The aim here is to find the share of Sn replaced by Zr at which the mean nearest-neighbour distance of Sn3PbO8 (Cmmm) reaches 2.098 Å, within 0.002 Å. Calculations with SevenNet-0+D3(BJ) in SevenNet 0.13.0 provide the answer. Because runs can only be performed at 0, 33.3, 66.7 and 100 %, the question comes down to choosing among these settings.

To begin with, a run at 66.7 % gives 2.106 Å. Since the value is too high and the direction is not yet known, a second run is made at 0 %. It yields 2.089 Å. A straight line through the last two runs reaches the target at about 35 %. The nearest available setting is 33.3 %, which gives 2.097 Å. That falls inside the tolerance, which brings the search to a close.